**Matching a target ionisation energy within films with (110) faces**

The question is which of 8 films with (110) faces has an ionisation energy of 5.65 eV, within 0.06 eV. The ionisation energy is calculated with AM05 in SIESTA, one candidate at a time. All structures were first relaxed with PBE, and the properties were then calculated on those geometries.

The following table gives, for each candidate, the band gap obtained in earlier calculations.

| candidate | crystal structure | film | band gap (eV) |
|---|---|---|---|
| ZnSe(110) | zinc blende | 10.1 Å | 1.9 |
| GeSn(110) | zinc blende | 6.6 Å, H-capped | 1.0 |
| Ge(110) | diamond | 8.1 Å, H-capped | 1.0 |
| InCuSe2(110) | I-42d | 8.3 Å | 0.7 |
| MgO(110) | zinc blende | 9.8 Å | 2.9 |
| SiO2(110) | I-4 | 18.8 Å | 3.9 |
| GePb(110) | zinc blende | 4.6 Å | 0.4 |
| GaAgSe2(110) | I-42d | 8.6 Å | 1.4 |

The choice is guided by earlier results for films with (110) faces, in which the band gap and the ionisation energy mostly rise together.

First to be calculated is GePb(110), which comes out at 4.23 eV. The value is too low, which points to a larger band gap. The next choice, ZnSe(110) at 1.9 eV, yields 5.77 eV. A straight line through the last two results puts the target at a band gap of about 1.8 eV. Of the candidates left, GaAgSe2(110) comes nearest, at 1.4 eV, and gives 5.63 eV. With this the result falls inside the tolerance, which identifies the crystal that was looked for.